This section describes a search for the biaxial strain in the (001) plane that brings the minimum direct gap of SnC (zinc blende) to 0.83 eV, within a tolerance of 0.01 eV. All runs used PBEsol in GPAW. Runs could be performed only at -1.5, 0, +1.5 and +3 %.

The first run, at 0 %, gives 0.80 eV.

The result is too low, but with only one point the direction of change is unknown. A second run at -1.5 % gives 0.83 eV. This is within the tolerance, so the search is complete.